Calculations with MACE-MPA-0 in MACE were used to determine at which biaxial strain in the (001) plane the density of CaHf2O5 (Cmcm) comes to 6.80 g/cm³, within 0.01 g/cm³. Runs are available at -1.5, -0.75, 0, +0.75 and +1.5 % and at no other settings, which means the setting in question can only be one of these.

The search begins at 0 %, where the result is 6.68 g/cm³. It is known that stretching a crystal usually lowers its density. With the current value too low, this pointed the search toward -1.5 %, and the run there gave 6.80 g/cm³. This satisfies the tolerance, and the search is complete.